### Looking through crystals of space group R3m for a given minimum direct gap

This entry searches 15 crystals of space group R3m for one with a minimum direct gap of 3.116 eV, allowing 0.090 eV. I calculate candidates in turn with TPSS, using VASP. The following table shows the mean nearest-neighbour distance of the candidates, as obtained in earlier calculations.

```
candidate,mean nearest-neighbour distance (Å)
AlBiO3,1.957
GeC,2.001
IrHS2,1.858
InAlSb2,2.727
Si2GeN4,1.849
AlPN2,1.831
GaAlP2,2.375
SiC3,1.650
HfSi4GeN8,1.866
Cd2SnPb2S5,2.835
MgCdTeS,2.625
AlBP2,2.089
GaInP2,2.424
Tl3AsO3,2.146
Al2SbAs,2.532
```

Among crystals of space group R3m, the mean nearest-neighbour distance and the minimum direct gap have mostly moved in opposite directions in earlier results: where the mean nearest-neighbour distance is larger, the minimum direct gap is usually smaller. The search uses this as a guide. The calculation for AlPN2, the first candidate, gives 1.580 eV. Too low, so I pick SiC3, whose mean nearest-neighbour distance is smaller at 1.650 Å. Its result is 3.081 eV. So this is the crystal that fits the target of 3.116 eV. The search ends after two runs.